# Biaxial strain in the (001) plane required for a target density in Hf3Ti5Si8 (Pm)

The biaxial strain in the (001) plane at which the density of Hf3Ti5Si8 (Pm) reaches 6.53 g/cm³, within 0.01 g/cm³, is sought by calculations with PET-MAD-S 1.6 in UPET. The available settings are limited to 0, +0.5, +1 and +1.5 %.

At 0 %, a value of 6.62 g/cm³ is obtained in the first run. The value obtained so far is too high. Since stretching a crystal usually lowers its density, +0.5 % was run next, and 6.58 g/cm³ was obtained. A straight line through the last two runs reaches the target at about +1.12 %. The nearest available setting, +1 %, gives 6.53 g/cm³. The result is close enough to 6.53 g/cm³, so the search is ended. In total, three runs were made.